Calculations with PBEsol in the unnamed plane-wave code are used to find the thickness of a hydrogen-capped film with (10-11) faces at which the electron affinity of Si (P6_3/mmc) comes to 3.759 eV, to within 0.020 eV. Calculations are available only at 4.4, 7.3, 10.3 and 13.2 Å.

Starting at 10.3 Å, the calculation gives 3.846 eV.

Since the result exceeds the target and the direction of the dependence is not yet known, a further run follows at 4.4 Å. The result there is 3.412 eV.

As the target falls between the values obtained at 4.4 Å and 10.3 Å, an intermediate run is made at 7.3 Å. The result is 3.758 eV.

This satisfies the tolerance. The search therefore ends, having required three runs in total.